Among 9 crystals of space group Pm that contain sulfur, a crystal with a minimum direct gap of 0.833 eV, within 0.030 eV, is sought. The candidates are calculated individually with r2SCAN+rVV10 in VASP 6.6.1. The crystal structures had been relaxed beforehand with rev-vdW-DF2. Each candidate is listed below together with its known mean atomic mass.

| candidate | mean atomic mass (u) |
|---|---|
| Ge8Se7S | 72.9 |
| GeSnPb2S4 | 91.7 |
| Ge4Se3S | 69.9 |
| Pb4TeSe2S | 143.3 |
| Ge3SnS4 | 58.1 |
| Mo4Te5SeS2 | 97.1 |
| WMoSeS3 | 75.8 |
| ZrPtSe3S | 92.5 |
| HfPtSe3S | 107.1 |

Previous calculations on crystals of space group Pm that contain sulfur show that a smaller minimum direct gap is mostly found together with a higher mean atomic mass. The next candidate is chosen with this in mind. The first candidate is Pb4TeSe2S, with a minimum direct gap of 0.355 eV. The last value being too low, HfPtSe3S follows, with a lower mean atomic mass of 107.1 u. It returns 0.846 eV. This is the crystal that was sought, and the search ends here.